**The pressure required for a chosen transverse speed of sound in Cs2AgBiBr6 (Fm-3m)**

Target: a transverse speed of sound of 1.51 km/s for Cs2AgBiBr6 (Fm-3m), give or take 0.01 km/s. The setting to find is the pressure. Calculations are done with PBEsol in VASP. The available settings are 0, 1, 2 and 4 GPa. There are no runs at any other setting.

First run, at 0 GPa: 1.38 km/s. Too low at an extreme setting means the search can only move one way. The next run uses 2 GPa and returns 1.51 km/s. That is within the tolerance, so the search stops here.